This part searches for a value of the biaxial strain in the (100) plane that brings the in-plane stress of MnFeNi2 (Imm2) to −0.9 GPa. Results within 0.1 GPa count as a match. The method is PET-OMat-S, and the program is UPET. We were limited to runs at -1, -0.5, +0.5 and +1 %.

I started at +1 %. This gives 0.9 GPa. So far the result is too high. Since more stretching needs more tensile stress, the next setting should be +0.5 %. The run with +0.5 % gives 0.8 GPa. The direction of the last step was correct. It was just too small. A run further on, at −1 %, gives −1.4 GPa. A straight line through the last two runs reaches the target at about −0.66 %. The nearest available setting is −0.5 %. It gives −0.9 GPa. This result is within the tolerance of the target. The search ends here.